**The pressure at which CaZn2Sb2 (P-3m1) attains a chosen mean nearest-neighbour distance**

We ask at which pressure the mean nearest-neighbour distance of CaZn2Sb2 (P-3m1) reaches 2.7608 Å, within 0.0050 Å, and answer this with PET-OMat-S calculations in UPET. Runs are available at 0, 2, 4 and 6 GPa and at no other settings.

A first run at 0 GPa returns 2.8250 Å. The value so far is too high. Since pressure usually brings the atoms closer together, the next run moved to 4 GPa, which gave 2.7602 Å. The value 2.7602 Å at 4 GPa is close enough to 2.7608 Å, which completes the search in two runs. By interpolation between the runs, the setting for exactly 2.7608 Å is about 3.96 GPa.